We want the minimum direct gap of SiSn (P6_3mc) to be 0.58 eV, within 0.01 eV. The question is which pressure gives this. Calculations with PBEsol in GPAW 26.7.0 answer it. Calculations are available only at 0, 2, 4, 6 and 8 GPa.

The first run is at 0 GPa. It gives 0.33 eV.

Step 2. The value from the first run is too low. That run used an end setting, so all remaining settings lie on one side of it. We take 2 GPa next. The result is 0.41 eV.

By a linear estimate, the target is reached at about 6.3 GPa. We take 6 GPa, the nearest setting. The run gives 0.53 eV.

Draw a straight line through the last two results. It meets the target near 7.7 GPa. We run at 8 GPa, the closest setting. The result is 0.59 eV.

This value is close enough to the target of 0.58 eV. The search stops here.